Among films that contain chromium, a crystal with the wanted surface energy

This section searches 8 films that contain chromium for one whose surface energy is 0.439 J/m², within 0.080 J/m². Each candidate is calculated in turn with MACE-MPA-0 in MACE. Values of the mean nearest-neighbour distance for all candidates come from earlier calculations and are shown here.

| candidate | crystal structure | film | mean nearest-neighbour distance (Å) |
|---|---|---|---|
| CrSi2(0001) | P6_222 | 4.2 Å | 2.450 |
| Cr2AlB2(100) | Cmmm | 8.7 Å | 2.008 |
| Ti2CrN3(10-10) | P-3m1 | 5.1 Å | 1.914 |
| CrMoSiGe(001) | P2_1 | 9.7 Å | 2.452 |
| Cr3Te(110) | Fm-3m | 4.2 Å | 2.644 |
| Cr2MoGe6(001) | C222 | 20.0 Å | 2.616 |
| CrAgTe2(11-20) | R3m | 4.1 Å | 2.679 |
| Cr2WP3(11-20) | P-6m2 | 4.7 Å | 2.322 |

Since earlier results for films that contain chromium show that those with a larger mean nearest-neighbour distance mostly have a lower surface energy, the mean nearest-neighbour distance of each candidate offered a guide to where its surface energy would lie.

The first result is that of CrAgTe2(11-20): 0.244 J/m². This is below the target, and Cr2MoGe6(001) is chosen next for its smaller mean nearest-neighbour distance of 2.616 Å. It yields 0.771 J/m². A straight line through the last two results puts the target at a mean nearest-neighbour distance of about 2.656 Å. Of the candidates left, Cr3Te(110) comes nearest (2.644 Å), and it gives 0.582 J/m². Taken together, the results so far and the rule that guided the search place the mean nearest-neighbour distance of the wanted crystal between 2.644 Å and 2.679 Å. None of the candidates still untried falls within that interval, so the search ends here after three runs. The closest result was that of Cr3Te(110), at 0.582 J/m².